### The minimum direct gap of CdTe (wurtzite) as a function of thickness of a film with (11-20) faces, and where it hits the target

Target: a minimum direct gap of 1.210 eV for CdTe (wurtzite), with a tolerance of 0.020 eV. The setting to vary is the thickness of a film with (11-20) faces, and the calculations use LDA in VASP 6.6.1. The geometries were taken from an earlier relaxation with r2SCAN. Only the settings 6.9, 9.2, 11.5 and 13.8 Å are available, so the search is limited to these values.

First setting: 11.5 Å. Result: 1.327 eV.

That is too high. One run does not show which way to go, so a second run follows at 9.2 Å. It gives 1.502 eV.

The last step made things worse, so the next setting, 13.8 Å, lies on the other side. It gives 1.199 eV.

The value lies within the tolerance of the target, so no further runs are needed.